The biaxial strain in the (0001) plane required for MoTeSe (P3m1) to have an in-plane stress of 1.196 GPa, within a tolerance of 0.300 GPa, is found through a series of PET-OMat-S+D3(BJ) calculations in UPET 0.3.1. Calculations are available only at the settings -1.5, -0.75, +0.75 and +1.5 %.

The first run, at +1.5 %, gives 2.518 GPa. It is known that more stretching needs more tensile stress. As the result so far is too high, the search moves to +0.75 %, where the value is 1.292 GPa. This satisfies the tolerance, which concludes the search.